The question is at which share of Br replaced by Cl the band gap of Cs2Mg2I3Br3 (Pm) reaches 4.346 eV, within 0.010 eV. Calculations with r2SCAN in VASP answer it. The geometries come from an earlier relaxation with PBEsol, a separate method. We can run calculations at the following settings only: 0, 33.3, 66.7 and 100 %.

A first calculation at 100 % yields 4.554 eV.

With the starting setting at the edge of what is available and its result above the target, the search can only proceed in one direction. It moves to 66.7 %, where the calculation returns 4.539 eV.

The change was in the right direction. It was too small. A run further on, at 33.3 %, gives 4.376 eV.

The last step went the right way but not far enough. The next run is at 0 %, further on. It gives 4.347 eV.

That meets the target of 4.346 eV. No further runs are needed.